Problem: determine the biaxial strain in the (0001) plane that gives Hf2TiN3 (P-3m1) a volume per atom of 10.16 Å³ ± 0.03 Å³. Method: PBEsol, as run in Quantum ESPRESSO 7.5. The setting can take only the values -4.5, -3, -1.5 and 0 %, and each run uses one of these.

The search starts at 0 %. The result there is 10.72 Å³. The current value is too high, and stretching a crystal usually gives it more volume. Accordingly, -3 % is chosen next. It gives 10.36 Å³. The last two results, joined by a straight line, meet the target at about -4.7 %. At -4.5 %, the available setting closest to this, the result is 10.17 Å³. This agrees with the target of 10.16 Å³ to within the tolerance, which ends the search after three runs.

For reference, the runs described so far are listed below in chronological order.

```
strain (%),volume per atom (Å³)
0,10.72
-3,10.36
-4.5,10.17
```